Ru (hcp): finding the thickness of a film with (0001) faces that gives the wanted mean nearest-neighbour distance

At what thickness of a film with (0001) faces does the mean nearest-neighbour distance of Ru (hcp) reach 2.537 Å, within 0.005 Å? We answer this with PBE calculations in GPAW 26.7.0. Only a fixed set of settings can be run: 4.2, 8.5, 12.7 and 17 Å.

The first try is at 8.5 Å, and it gives 2.597 Å.

We are above the target, but one run gives no direction. The second run, at 4.2 Å, gives 2.535 Å. That falls within the tolerance. We are done after two runs.